The task: find the strain along [11-20] under uniaxial stress at which Hg2TeSe (P3m1) has a density of 8.113 g/cm³, to within 0.005 g/cm³. Each run is an LDA calculation in CP2K 2026.2. The choice is limited to -2.4, -1.2, 0, +1.2 and +2.4 %, the only settings at which runs can be made.

We start at -1.2 % and get 8.163 g/cm³. Because stretching a crystal usually lowers its density, a value that is too high points to 0 %. That run gives 8.136 g/cm³.

Draw a straight line through the last two results: it hits the target near +1.0 %. The nearest setting we can use is +1.2 %, and it gives 8.113 g/cm³. This is within the tolerance, so the search stops here.

The runs described above appear below in the same order as they were made.

```
strain (%),density (g/cm³)
-1.2,8.163
0,8.136
1.2,8.113
```